## Biaxial strain in its plane as a route to a target ionisation energy in GaSe (single layer)

The question is at which biaxial strain in its plane the ionisation energy of GaSe (single layer) reaches 6.137 eV, within 0.010 eV. Calculations with LDA in VASP answer it. Calculations are available only at -2, -1, 0, +1 and +2 %, so the answer must be chosen from these settings.

In the first run, at 0 %, the value obtained is 6.039 eV. This is too low, and one run does not show which way to go, so a second run follows at -1 %. It gives 6.090 eV.

A straight line through the two latest results gives about -1.9 % for the target. The nearest available setting, -2 %, yields 6.138 eV. The target of 6.137 eV is thereby reached within the tolerance, after three runs in total.